### Which of the zinc-doped crystals has the change in volume per atom we want

Here there are 15 zinc-doped crystals, and the goal is the one whose change in volume per atom comes to 1.107 %, within 0.090 %. Each candidate is calculated separately with MACE-MPA-0, using MACE. Each candidate's distance to the site's neighbours is already known from earlier calculations, and the table below lists them:

| candidate | crystal structure | defect | mean distance to neighbours (Å) |
|---|---|---|---|
| TiNbAl2Ru4 | R-3m | Zn-doped, cell of 32 atoms | 2.680 |
| GaInAsP | Pmm2 | Zn-doped, −1% biaxial strain in the (100) plane, cell of 32 atoms | 2.447 |
| AlGa2P3 | P3m1 | Zn-doped, cell of 24 atoms | 2.381 |
| LiTaO3 | R3c | Zn-doped, cell of 40 atoms | 2.176 |
| Al3InN4 | P3m1 | Zn-doped, cell of 32 atoms | 2.041 |
| YAl3 | P6_3/mmc | Zn-doped, cell of 24 atoms | 3.000 |
| Al2BAsP2 | I-4m2 | Zn-doped, cell of 30 atoms | 2.477 |
| AlCuRu | half-Heusler | Zn-doped, cell of 24 atoms | 2.442 |
| GaMo2C | P6_3/mmc | Zn-doped, cell of 32 atoms | 2.903 |
| SrCu2As2 | I4/mmm | Zn-doped, cell of 25 atoms | 2.540 |
| AlInSbAs | P3m1 | Zn-doped, cell of 36 atoms | 2.616 |
| ScAl2GaO6 | R3 | Zn-doped, cell of 40 atoms | 2.137 |
| Pd2SiGe | Pmc2_1 | Zn-doped, cell of 32 atoms | 2.690 |
| GaCd2CuSe4 | I-42m | Zn-doped, cell of 32 atoms | 2.490 |
| MgSiO3 | C2/c | Zn-doped, cell of 40 atoms | 2.159 |

We lean on earlier results for zinc-doped crystals here, which show that those with a larger distance to the site's neighbours mostly have a smaller change in volume per atom.

The first candidate is Zn-doped AlCuRu, with a change in volume per atom of 0.091 %.

Since that is too low, Zn-doped LiTaO3, with a smaller distance to the site's neighbours of 2.176 Å, is next. Result: 1.158 %.

This is the one we wanted, and the search ends after two runs.